Si3GeO8 (Immm): density against biaxial strain in the (001) plane

Runs in GPAW 26.7.0 with PBEsol are used to find the biaxial strain in the (001) plane at which the density of Si3GeO8 (Immm) comes to 4.674 g/cm³, to within 0.009 g/cm³. The available settings are 0, +0.75, +1.5 and +2.25 %, and no others.

A first run is made at 0 %. It gives 4.731 g/cm³. The value so far is too high. Since stretching a crystal usually lowers its density, the next setting is +1.5 %, on the side this points to. It gives 4.614 g/cm³. The last two runs, joined by a straight line, point to about +0.73 %. The run is made at +0.75 %, the nearest setting, and gives 4.673 g/cm³. That is within the tolerance, so the search ends here.